Which of 13 crystals that contain strontium has a quasiparticle mass enhancement of 2.57, within 0.08? The quasiparticle mass enhancement is calculated with PBEsol+DMFT in w2dynamics 1.1.5 on the bands of Quantum ESPRESSO 7.5, one candidate at a time. The geometries are those obtained by relaxing each crystal with r2SCAN. The calculations assume a paramagnet at 600 K. Table: maximum lasting d-shell moment for each candidate, taken from earlier calculations.

```json
[
  {"candidate": "SrCu3O4 (Cmmm)", "max. lasting moment of a d shell (μB)": 0.47},
  {"candidate": "BaSrCuO3 (Pmmn)", "max. lasting moment of a d shell (μB)": 0.29},
  {"candidate": "BaSrCu6O8 (Immm)", "max. lasting moment of a d shell (μB)": 0.46},
  {"candidate": "BaSrTiNbO6 (F-43m)", "max. lasting moment of a d shell (μB)": 0.14},
  {"candidate": "SrRuO3 (cubic perovskite)", "max. lasting moment of a d shell (μB)": 1.07},
  {"candidate": "Sr2ZrNbO6 (I4/m)", "max. lasting moment of a d shell (μB)": 0.34},
  {"candidate": "Sr3Ca3V4O14 (Cmmm)", "max. lasting moment of a d shell (μB)": 0.56},
  {"candidate": "SrVO3 (cubic perovskite)", "max. lasting moment of a d shell (μB)": 0.40},
  {"candidate": "Sr4WMoO8 (Cmmm)", "max. lasting moment of a d shell (μB)": 1.75},
  {"candidate": "SrCaRu2O6 (P4/mmm)", "max. lasting moment of a d shell (μB)": 1.05},
  {"candidate": "SrRuO3 (I4/mcm)", "max. lasting moment of a d shell (μB)": 1.20},
  {"candidate": "SrPdS2O (Cmcm)", "max. lasting moment of a d shell (μB)": 0.16},
  {"candidate": "Sr2TiTaNi2As4 (C222)", "max. lasting moment of a d shell (μB)": 0.28}
]
```

Among crystals that contain strontium, a larger maximum lasting d-shell moment mostly goes with a larger quasiparticle mass enhancement, as earlier results show. The search uses this to pick candidates.

We start with BaSrCuO3 and obtain 1.65. Below the target: the next choice is SrCaRu2O6, with a larger maximum lasting d-shell moment of 1.05 μB, giving 2.25. The result is too low. With a larger maximum lasting d-shell moment of 1.07 μB, SrRuO3 (cubic perovskite) is next and gives 2.26. The value falls short of the target. A crystal with a larger maximum lasting d-shell moment is next, SrRuO3 (I4/mcm) with 1.20 μB, and it gives 2.57. SrRuO3 (I4/mcm) reaches the target, at 2.57, after four runs in total.